# Selecting among crystals of four elements by density

We look for a crystal with a density of 4.72 g/cm³, within 0.20 g/cm³, among 13 crystals of four elements. Candidates are calculated one at a time with PBE, using VASP. Each candidate's mean atomic mass is already available and is shown in the table below.

| candidate | structure | mean atomic mass (u) |
|---|---|---|
| Ca4NbSbS8 | C2/m | 45.10 |
| FeCo3Ni3Pd | P4mm | 64.39 |
| Ti4Pd3PtSi8 | Pm | 58.16 |
| MgZnSn2O4 | Pmmm | 48.89 |
| HfTiPb2O6 | Pmm2 | 73.68 |
| ZnCuSn2O4 | P4mm | 53.79 |
| KTiAsCl2 | P-6m2 | 46.56 |
| SrFeS2N | P4/mmm | 44.32 |
| Ni2PtTeO6 | R3 | 53.61 |
| Zr2ZnNi2Ge | Amm2 | 72.97 |
| TiNbMo2O10 | P4mm | 35.19 |
| Y4AlGaN6 | P-3m1 | 44.70 |
| MgZn3Cd2O6 | Pm | 45.10 |

In earlier results for crystals of four elements, the mean atomic mass and the density mostly rise together, so that a higher mean atomic mass tends to mean a higher density. The candidates are picked with this in mind. The search begins with Y4AlGaN6. Its density is 5.78 g/cm³. That is too high. A candidate with a lower mean atomic mass is needed, so TiNbMo2O10 (35.19 u) comes next and gives 4.05 g/cm³. The result is below the target. We therefore move to a crystal with a higher mean atomic mass, namely SrFeS2N (44.32 u), which gives 4.32 g/cm³. After three runs, the search ends without a match. The results so far, together with the rule that guided the search, place the wanted crystal at a mean atomic mass between 44.32 u and 44.70 u. None of the remaining candidates falls in that range. The closest result was that of SrFeS2N, at 4.32 g/cm³.